Finding a crystal with a chosen maximum atomic spin moment among crystals of space group Pmmm

To find which of 11 crystals of space group Pmmm has a maximum atomic spin moment of 1.9 μB within 0.1 μB, candidates are calculated one at a time with PBE in GPAW.

The candidates and their mean nearest-neighbour distance, as found in earlier calculations, are as follows.

```
candidate,mean nearest-neighbour distance (Å)
MnCoNiPd,2.610
TiCoCu2,2.408
MnCoPd2,2.682
MnCdTe2,2.971
NbV2WO8,1.978
Co2NiPd,2.458
ScCrB4,1.937
MnFeNi2,2.525
Fe2CoAg,2.491
MnZnPd2,2.685
NbCoNiRu,2.638
```

Among crystals of space group Pmmm, a larger mean nearest-neighbour distance has mostly gone with a larger maximum atomic spin moment in earlier results, and the search uses this as a guide.

The first candidate is MnFeNi2, with a maximum atomic spin moment of 3.2 μB. Too high, so TiCoCu2 is tried next, with a smaller mean nearest-neighbour distance of 2.408 Å. Its result is 0.7 μB. A straight line through the last two results puts the target at a mean nearest-neighbour distance of about 2.464 Å. Among the crystals left, Co2NiPd comes nearest, at 2.458 Å, and gives 1.9 μB. That matches the target of 1.9 μB, and the search stops with this crystal.